# Selecting from crystals that contain nitrogen by maximum zone-centre phonon frequency without LO shift

Calculations with vdW-DF-C09 in SIESTA 5.4.2, done for one candidate at a time, are used to find which of 10 crystals that contain nitrogen has a maximum zone-centre phonon frequency without LO shift of 632.20 cm⁻¹, within 20.00 cm⁻¹.

From earlier calculations, the mean nearest-neighbour distance of every candidate is already known, as listed below.

| candidate | structure | mean nearest-neighbour distance (Å) |
|---|---|---|
| InBN2 | P3m1 | 1.717 |
| AlBAsN | P-6m2 | 1.895 |
| B2SbN | P-6m2 | 1.945 |
| TiN | rock salt | 2.111 |
| Sc2GaN3 | P-3m1 | 2.194 |
| MgGeN2 | P3m1 | 1.897 |
| Zr3HfN4 | Cmmm | 2.261 |
| HfTiN2 | Pmmn | 2.169 |
| InN | wurtzite | 2.179 |
| Al2PN | R3m | 2.043 |

Since earlier results for crystals that contain nitrogen show a lower maximum zone-centre phonon frequency without LO shift mostly where the mean nearest-neighbour distance is larger, the candidates are chosen with this in mind. The first candidate is Zr3HfN4, with a maximum zone-centre phonon frequency without LO shift of 518.23 cm⁻¹. Since the result is too low, the next candidate has a smaller mean nearest-neighbour distance. HfTiN2, with 2.169 Å, gives 682.67 cm⁻¹. Next is Sc2GaN3, with a mean nearest-neighbour distance of 2.194 Å, closest among the remaining candidates to the estimate of 2.197 Å from a straight line through the last two results. It gives 648.80 cm⁻¹. At 648.80 cm⁻¹, the value for Sc2GaN3 meets the target of 632.20 cm⁻¹, found after three runs.